Among 12 crystals that contain gallium, which one reaches a band gap of 2.054 eV within 0.200 eV? LAK calculations in VASP test one candidate at a time. All structures come from an earlier relaxation with PBEsol. The table lists the known mean atomic mass of every candidate.

| candidate | structure | mean atomic mass (u) |
|---|---|---|
| Ga2O3 | Pbcn | 37.5 |
| Ga2Sb2Te4SeS | Imm2 | 100.4 |
| Al4GaBN6 | Cm | 22.7 |
| AlGa2InS6 | Cm | 47.4 |
| AlGa2In3N6 | Cm | 49.6 |
| Al3GaAg4O8 | R-3m | 44.4 |
| GaP | R-3m | 50.3 |
| Lu2AlGaO6 | Cm | 54.3 |
| Ga2AsP | Pmc2_1 | 61.3 |
| GaInP2 | Pmmn | 61.6 |
| Mg4GaSb | R-3m | 48.1 |
| AlGaIn2Sn8P4 | P-6m2 | 87.5 |

Among crystals that contain gallium, a higher mean atomic mass has mostly gone with a smaller band gap in earlier results, and the search uses this as a guide. The search starts with Mg4GaSb, which gives 0.000 eV. Too low, so the search moves to a lower mean atomic mass. The choice is Al4GaBN6, with 22.7 u, which gives 4.862 eV. By a linear estimate, the target lies at a mean atomic mass of about 37.4 u. The next candidate is Ga2O3, nearest at 37.5 u, with a result of 3.474 eV. The value is too high. With a higher mean atomic mass of 47.4 u, AlGa2InS6 is next and gives 1.990 eV. This crystal meets the target of 2.054 eV within the tolerance and is the one that was looked for.